### Tuning the volume per atom of Y6AlInN8 (C2/m) by means of the strain along [100] under uniaxial stress

At what strain along [100] under uniaxial stress does the volume per atom of Y6AlInN8 (C2/m) reach 13.402 Å³, to within 0.009 Å³? This is answered with a series of PET-OMAD-S calculations in UPET. Calculations can be carried out only at -0.75, 0, +0.75 and +1.5 %, so any answer is restricted to these settings.

We start at 0 %, which gives 13.291 Å³.
At this point the result is too low. It is known that stretching a crystal usually gives it more volume, so the search moves to +0.75 %, obtaining 13.349 Å³.
Drawing a straight line through the two most recent points suggests about +1.44 %. The closest setting that can be used is +1.5 %, yielding 13.408 Å³.
The run at +1.5 % gives 13.408 Å³, which is close enough to 13.402 Å³. In total, three runs were needed.